The question addressed here is at which biaxial strain in the (10-10) plane the density of PtS2 (CdI2 type) equals 7.260 g/cm³ to within 0.040 g/cm³. Calculations with SCAN+rVV10 in VASP are used to answer it. The available runs are restricted to the settings -3, -1.5, 0, +1.5 and +3 %.

The initial run is made at +1.5 % and gives 7.434 g/cm³.

As the current value is too high and stretching a crystal usually lowers its density, the search moves to +3 %. The result there is 7.259 g/cm³.

This lies within the tolerance, and the search is complete after two runs.

The setting for exactly 7.260 g/cm³, interpolated between the runs, is about +2.99 %.